The aim is to find, among 12 crystals of space group R-3, one with an elastic constant C12 of 136.25 GPa, give or take 5.00 GPa. Candidates are calculated one by one with MACE-MPA-0 in MACE. Here is the formation energy for each candidate, taken from earlier calculations.

| candidate | formation energy (eV/atom) |
|---|---|
| YScO3 | −3.655 |
| AlRuBi2O6 | −1.611 |
| Sr2LaRuO6 | −2.518 |
| LiBiO3 | −1.345 |
| La4Hf3O12 | −3.690 |
| PdPt3Te8 | −0.316 |
| RbSn2Sb3O12 | −1.513 |
| TaPb2BiO6 | −1.900 |
| NiMo6Se8 | −0.421 |
| GaInO3 | −1.835 |
| MgTiB2O6 | −2.841 |
| Li2MgSi2O6 | −2.499 |

Previous results for crystals of space group R-3 point to a simple pattern. Where the formation energy is higher, the elastic constant C12 is mostly lower, and the search follows that.

1. For the first candidate, TaPb2BiO6, the calculated elastic constant C12 is 93.95 GPa.
2. Since the value falls short, we turn to Sr2LaRuO6, with a lower formation energy of −2.518 eV/atom. The result is 97.97 GPa.
3. Too low, so the next pick has a lower formation energy. That is YScO3, at −3.655 eV/atom, and it comes out at 128.94 GPa.
4. Below target. Next is La4Hf3O12, chosen for its lower formation energy (−3.690 eV/atom), and it gives 133.28 GPa.

That matches 136.25 GPa closely enough, so this crystal is the one.